**GeBr4 (P2_1/c): setting the volume per atom with the pressure**

At what pressure does the volume per atom of GeBr4 (P2_1/c) come to 32.41 Å³, within 0.30 Å³? Calculations with MACE-MPA-0+D3(BJ) in MACE answer this. The available settings are limited to 0, 1, 2 and 3 GPa.

We start at 0 GPa and get 35.59 Å³. Our current value is too high, and pressure lowers the volume per atom. The search therefore moves to 1 GPa, which gives 32.44 Å³. That is within the tolerance, so the search ends here.